### Search over strain along [001] under uniaxial stress for the volume per atom of NiPdSi2 (Pmn2_1)

Looking for the strain along [001] under uniaxial stress that gives NiPdSi2 (Pmn2_1) a volume per atom of 13.860 Å³ (within 0.006 Å³). Using PBE in CP2K. Settings are limited to 0, +1, +2 and +3 %. Other values cannot be run.

At 0 % the value is 13.782 Å³.

So far the value is too low. We know that stretching a crystal usually gives it more volume. That points to +1 %, which gives 13.824 Å³.

By a straight line through the last two points, the target lies at about +1.9 %. The run at +2 %, the closest setting available, gives 13.860 Å³.

This is within the tolerance of the target. The search ends.